**Crystals that contain hafnium screened for a target volume per atom**

We search 13 crystals that contain hafnium for one whose volume per atom equals 14.55 Å³ within 0.20 Å³. Each candidate requires a calculation with PBEsol, carried out in VASP.

For all candidates, the mean atomic mass is known in advance:

```
candidate          mean atomic mass (u)
KScHf2O6 (P4/mmm)                    54
HfV3O8 (Pmmm)                        38
HfGe2SnO8 (I-4m2)                    48
Hf2CrN3 (C2/m)                       75
Hf6NbC4N3 (R3m)                      90
HfRuP (P-62m)                       104
HfAlPd2 (I4/mmm)                    105
HfTa3WC5 (Imm2)                      97
Hf2C (CdI2 type)                    123
Hf2NbVN4 (P-1)                       70
Zr2HfGeO8 (Amm2)                     47
HfTiGe2 (Cmmm)                       93
HfTaV2Si4 (Pmmm)                     72
```

The choice is guided by earlier results for crystals that contain hafnium, which show that those with a higher mean atomic mass mostly have a larger volume per atom.

For HfV3O8, taken first, the result is 10.41 Å³.

The result falls short of the target. The next candidate therefore has a higher mean atomic mass: Hf2CrN3 (75 u), which gives 10.39 Å³.

The result for Hf2CrN3 moved away from the target, against the rule of thumb, so the mean atomic mass is not all that counts. The search continues. Since the value lies below the target, HfAlPd2 follows, with its higher mean atomic mass of 105 u. It yields 15.98 Å³.

A straight line through the last two results puts the target at a mean atomic mass of about 97 u. Of the remaining candidates, HfTa3WC5 comes nearest (97 u), and it gives 11.02 Å³.

According to a straight line through the last two points, the target lies at a mean atomic mass of about 103 u. The remaining candidate closest to this is HfRuP (104 u), giving 14.61 Å³.

This crystal is therefore the one that was sought, and the search ends here.